Calculations (GLLB-SC, GPAW) are used to find at which biaxial strain in the (001) plane the effective hole mass of AlGa2N3 (Cmc2_1) equals 0.661 mₑ, to within 0.005 mₑ. Prior to these calculations, all structures had been relaxed with PBEsol. The available settings are limited to -2.4, -1.6, -0.8 and 0 %.

The search begins at 0 %, which gives 0.569 mₑ. The first run was made at an end of the available range and gave a value that was too low, so only settings on one side remain. −0.8 % was run next and gave 0.571 mₑ. Not far enough yet. The next run is at −1.6 %: 0.649 mₑ.

Further in the same direction, at −2.4 %, a value of 0.664 mₑ is found. The value is within the tolerance, and the search was stopped here, after four runs. Interpolation between the runs puts the exact value of 0.661 mₑ at about −2.240 %.